Finding the share of Pt replaced by Au that gives Pt (fcc) the wanted lattice parameter a

Problem: at which share of Pt replaced by Au does the lattice parameter a of Pt (fcc) reach 4.1038 Å, to within 0.0090 Å? We answer this with EAM calculations in LAMMPS. Keep in mind that calculations are available only at 0, 37.5, 75 and 100 %, so the answer has to be one of these settings.

The calculation at 0 % comes out at 3.9757 Å. A value that is too low at an extreme setting leaves only one direction open. Accordingly, 37.5 % was examined next, and it gave 4.0528 Å.

Fitting a straight line to the last two results suggests 62 %. Rounding to the nearest available setting, we run 75 % and get 4.1014 Å. This meets the target of 4.1038 Å within the tolerance, so no further runs are needed.